### Controlling the mean nearest-neighbour distance of Ti3VWC5 (R3m) with the shear strain between [0001] and [1-100]

We want to find the shear strain between [0001] and [1-100] at which the mean nearest-neighbour distance of Ti3VWC5 (R3m) reaches 2.1216 Å, within 0.0020 Å. To answer this, we run PET-OMAD-S calculations in UPET. Keep in mind that runs are possible at 0, +1.5, +3 and +4.5 % and at no other settings.

At +1.5 %, the first calculation yields 2.1075 Å.

This is too low, and a single run does not tell us which way to go, so we make a second run at 0 %. It gives 2.1225 Å.

Since this falls within the tolerance, the search ends after two runs.